HfO2 (P4_2/nmc): setting the uniaxial stress by strain along [001] under uniaxial stress

We look for the strain along [001] under uniaxial stress that brings the uniaxial stress of HfO2 (P4_2/nmc) to -6.64 GPa (tolerance 0.60 GPa), calculating with PBEsol in SIESTA. Only the settings -2, -1, +1 and +2 % are available for runs.

We start at +2 % and obtain 5.82 GPa.
More stretching needs more tensile stress. With the value so far too high, the search continues at +1 %, which yields 3.22 GPa.
From a linear estimate the target lies at about -2.8 %. Running at the nearest setting, -2 %, yields -6.62 GPa.
With this result inside the tolerance, the search is complete.